Problem: which of the 12 crystals of space group Pmm2 that contain silicon has a formation energy of -0.209 eV/atom, to within 0.040 eV/atom? The formation energy is calculated with PBEsol in GPAW, one candidate at a time. Earlier calculations give the mean nearest-neighbour distance of each candidate, listed below.

\begin{tabular}{lr}
\hline
candidate & mean nearest-neighbour distance (Å) \\
\hline
BaCaCd2Si2 & 2.83 \\
NbWSiC & 2.30 \\
Ti3VSi8 & 2.48 \\
WMoSiN & 2.26 \\
HfW3Si4 & 2.55 \\
Nb4ZnAl6Ag2Si3 & 2.63 \\
TiSiSnC & 2.13 \\
BaCaPd2Si2 & 2.68 \\
ZrW3Si2Ge2 & 2.59 \\
HfSiC2 & 1.83 \\
ZrNb3Si2Ge2 & 2.63 \\
TaNbV2Si4 & 2.56 \\
\hline
\end{tabular}

Earlier results for crystals of space group Pmm2 that contain silicon show that those with a larger mean nearest-neighbour distance mostly have a lower formation energy. This guides the choice.

Candidate 1 is BaCaPd2Si2, with a formation energy of -0.618 eV/atom. Below target, so the next candidate has a smaller mean nearest-neighbour distance. This is WMoSiN, at 2.26 Å, giving -0.234 eV/atom. The target of -0.209 eV/atom is met by WMoSiN (-0.234 eV/atom), after two runs.